## Locating a specified shear modulus among crystals that contain titanium

Which of 11 crystals that contain titanium has a shear modulus of 62.67 GPa within 3.00 GPa? Candidates are calculated one at a time with PET-OMat-S in UPET 0.3.1.

Known formation energies of the candidates, from earlier calculations, are as follows.

| candidate | structure | formation energy (eV/atom) |
|---|---|---|
| Zr2TiNiSi4 | Pm | -0.6200 |
| HfTi5C3N3 | Pm | -1.3555 |
| Ti3CrMo2N6 | P-6 | -0.9009 |
| ZrTiVSi6 | P2 | -0.4640 |
| Zr2TiNbN4 | P4/mmm | -1.5475 |
| TiCoP | half-Heusler | -1.0162 |
| Li2ScTiRh4 | R-3m | -0.6091 |
| HfTi3ZnAu | Cm | -0.2725 |
| TiAl5AgMo | P4/mmm | -0.2359 |
| TiMoGe | P-62m | -0.4245 |
| CaTiCo10 | P6/mmm | 0.0656 |

The choice of candidate follows a trend seen in earlier results for crystals that contain titanium. There, a higher formation energy mostly comes with a lower shear modulus.

The search starts with ZrTiVSi6, which gives 96.75 GPa. The last value is too high. Moving to a higher formation energy, the next candidate is CaTiCo10, with 0.0656 eV/atom. It gives 30.64 GPa. From a straight line through the two latest results, the target corresponds to a formation energy of about -0.1910 eV/atom. The next candidate is TiAl5AgMo, at -0.2359 eV/atom, with a result of 65.03 GPa. This crystal satisfies the requirement, so no further candidates are checked. Total: three runs.